The aim is to find the biaxial strain in the (001) plane at which the mean nearest-neighbour distance of SiGe2Sn (I-42d) reaches 2.4885 Å, within 0.0010 Å. Calculations with GFN1-xTB in tblite are used to answer this. Runs can be carried out at -3, -2, -1 and 0 %, and at no other settings.

Starting at -1 %, the calculation returns 2.4807 Å. It is known that stretching a crystal usually moves its atoms apart. With the current value too low, the search therefore continues at 0 %, where the result is 2.4878 Å. That value is acceptable, and the search is complete.